Target: a transverse strain of 0.15 % (tolerance 0.03 %) for SnSiO4 (Cmmm), adjusted through the strain along [100] under uniaxial stress. Method: PBE+D3, SIESTA. Calculations are available only at -1.6, -0.8, +0.8 and +1.6 %.

The first run, at +0.8 %, gives -0.17 %. The result is too low. The side of the next step is fixed by the fact that a crystal that is stretched in one direction usually shrinks across it, and the run at -1.6 % gave 0.37 %.

A linear estimate based on the last two runs gives about -0.62 %. Of the available settings, -0.8 % is closest. It yields 0.17 %. The deviation from the target of 0.15 % is within the tolerance, and the search ends after three runs.